## Setting the biaxial strain in the (001) plane to reach a wanted in-plane stress for Ba2CuHgO4 (P4/mmm)

The task: find the biaxial strain in the (001) plane at which Ba2CuHgO4 (P4/mmm) has an in-plane stress of −2.7 GPa, give or take 0.5 GPa. Each trial is a PBEsol calculation run in VASP 6.6.1. Only the settings -3, -1.5, +1.5 and +3 % are open to us, so we work with these.

We start at +1.5 %. The result is 2.4 GPa.

With the result too high, we use a piece of physics: more stretching needs more tensile stress. That puts the next setting at −1.5 %, and the calculation gives −2.8 GPa.

We are within the tolerance now, and the search stops.

For the record, interpolation between the runs puts exactly −2.7 GPa at roughly −1.44 %.